The task is to find, among 13 crystals of four elements, one whose minimum direct gap equals 4.58 eV to within 0.10 eV. Candidates are calculated one after another with PBE, using SIESTA.

Previous calculations have established the mean nearest-neighbour distance of all the candidates, which are summarised in the table below.

```json
[
  {"candidate": "Na2LiTlF6", "structure": "Fm-3m", "mean nearest-neighbour distance (Å)": 2.200},
  {"candidate": "ScAl2GaS6", "structure": "R3", "mean nearest-neighbour distance (Å)": 2.419},
  {"candidate": "KAlSiO4", "structure": "P6_3", "mean nearest-neighbour distance (Å)": 1.849},
  {"candidate": "BaSrAsI", "structure": "R3m", "mean nearest-neighbour distance (Å)": 3.276},
  {"candidate": "Sr2ZrSnO6", "structure": "Fm-3m", "mean nearest-neighbour distance (Å)": 2.250},
  {"candidate": "LaTaSn2O6", "structure": "C2/m", "mean nearest-neighbour distance (Å)": 2.111},
  {"candidate": "NaLaZr2O6", "structure": "I-42m", "mean nearest-neighbour distance (Å)": 2.198},
  {"candidate": "Y2Sc2GaN5", "structure": "C2/m", "mean nearest-neighbour distance (Å)": 2.198},
  {"candidate": "LaYAl2O6", "structure": "I-42m", "mean nearest-neighbour distance (Å)": 2.018},
  {"candidate": "Cd5TeSe3S", "structure": "Imm2", "mean nearest-neighbour distance (Å)": 2.663},
  {"candidate": "MgZnSeS", "structure": "Pmm2", "mean nearest-neighbour distance (Å)": 2.460},
  {"candidate": "HfTa2PbSe8", "structure": "Cm", "mean nearest-neighbour distance (Å)": 2.504},
  {"candidate": "LaLuSO2", "structure": "P3m1", "mean nearest-neighbour distance (Å)": 2.255}
]
```

Among crystals of four elements, previous calculations indicate that a larger mean nearest-neighbour distance usually goes with a smaller minimum direct gap. This trend informs which candidate to examine next. For BaSrAsI, the first crystal examined, the result is 1.86 eV. The result falls short of the target, and the search turns to a smaller mean nearest-neighbour distance. The choice is HfTa2PbSe8, at 2.504 Å, which yields 0.83 eV. Despite its mean nearest-neighbour distance, HfTa2PbSe8 leaves the value further from the target than before. The guide is imperfect, and the search goes on from here. With the value below the target, KAlSiO4 is chosen for its smaller mean nearest-neighbour distance of 1.849 Å. Its result is 4.59 eV. That matches the target of 4.58 eV, so this crystal is the one being looked for.